I want to know at which pressure the volume per atom of LaInSb (I4_1md) comes to 31.163 Å³, within 0.060 Å³. To find out, I run PBE calculations in SIESTA. I can only run the calculation at the following settings: 0, 0.5, 1, 1.5 and 2 GPa.

I begin at 0 GPa, which gives 32.005 Å³. My result is too high at this point. Since pressure lowers the volume per atom, the next setting should be 0.5 GPa. It gives 31.639 Å³.

From the last two runs, a straight line suggests about 1.15 GPa. I take 1 GPa, the nearest available setting, which gives 31.309 Å³. I am moving the right way but have not arrived yet. The next run, at 1.5 GPa, gives 31.003 Å³. I have to stop here without a setting that works. The target, 31.163 Å³, falls between the results for 1 GPa and 1.5 GPa, and these are adjacent settings. The nearer result belongs to 1 GPa (31.309 Å³). Linear interpolation gives about 1.24 GPa for the target.